**Looking for a target elastic constant C44 among crystals that contain silver**

Here's the question. We have 11 crystals that contain silver. Which one has an elastic constant C44 of 32.8 GPa, within 3.0 GPa? We calculate the elastic constant C44 with PBE in VASP, one candidate at a time.

Each candidate has a known formation energy from earlier calculations. They are listed below.

| candidate | structure | formation energy (eV/atom) |
|---|---|---|
| AgI | zinc blende | -0.37 |
| Cs2AgAsCl6 | Fm-3m | -1.24 |
| Al2CuAg | R3m | -0.04 |
| AgPt | P4/mmm | 0.05 |
| Ag2SiF6 | Fm-3m | -2.18 |
| Na3Ag2Cl5 | R-3m | -1.27 |
| AlCoAgPt | P4mm | -0.16 |
| MgAgSb | P4/nmm | -0.14 |
| AgPt3 | Cu3Au type | 0.03 |
| InAgAu3 | P3m1 | -0.07 |
| NaAgCl2 | P4/mmm | -1.14 |

Earlier results for crystals that contain silver show a pattern. Those with a higher formation energy mostly have a higher elastic constant C44. We use that to pick the next candidate.

1. Start with InAgAu3. It comes out at 8.0 GPa.
2. Too low. So next we want a higher formation energy. That's AgPt, at 0.05 eV/atom. It gives 49.9 GPa.
3. That's above the target. We go for a lower formation energy: Al2CuAg, with -0.04 eV/atom. Result: 42.7 GPa.

So the search ends without a match. From what we have seen, and from the rule we used, the right crystal would have its formation energy between -0.07 eV/atom and -0.04 eV/atom. No remaining candidate has that. The closest was Al2CuAg, with 42.7 GPa.